### Adjustment of strain along [100] under uniaxial stress to set the volume per atom of PdPtSi2 (Pmn2_1)

Calculations with PET-MAD-S 1.6 in UPET were used to find the strain along [100] under uniaxial stress giving PdPtSi2 (Pmn2_1) a volume per atom of 14.928 Å³, within 0.007 Å³. Only the settings 0, +0.8, +1.6 and +2.4 % were available for the runs.

The run at 0 % came first and gave 14.907 Å³. The result up to this point was too low, and stretching a crystal usually gives it more volume. The search therefore went on with +0.8 %, which gave 14.940 Å³. The search stopped here with no setting inside the tolerance. The target, 14.928 Å³, lay between the results of the adjacent settings 0 % and +0.8 %, and neither was within the tolerance. Of the two, +0.8 % was closer, with 14.940 Å³. A straight line between the results met the target at about +0.51 %.